Goal: a band gap of 0.79 eV for MoTe2 (P6_3/mmc), within 0.01 eV, by adjusting the number of layers. All runs use rVV10 in Quantum ESPRESSO 7.5. Runs are possible at 1, 2, 3 and 4 layers, and at no settings outside this list.

At 1 layer, the first calculation yields 1.04 eV. Because the first run, at the end of the range, gave a value that was too high, I could only move in one direction. I chose 2 layers and obtained 0.91 eV. The change helped but not enough. Going on to 3 layers, I get 0.79 eV. That is within the tolerance, so the search stops here.